The aim is to find the biaxial strain in the (001) plane for which Nb3AsP2 (Cm) has a density of 6.840 g/cm³, with a tolerance of 0.009 g/cm³. Each run is a calculation with PBE in GPAW 26.7.0. Results can be looked up for the settings 0, +0.75, +1.5 and +2.25 %, but not for any intermediate setting.

Starting at 0 %, we obtain 6.959 g/cm³. Given that the value is too high and that stretching a crystal usually lowers its density, the appropriate next setting is +1.5 %. It yields 6.836 g/cm³. The result lies within the tolerance, and no further runs are needed. For an exact value of 6.840 g/cm³, interpolation between the runs gives about +1.451 %.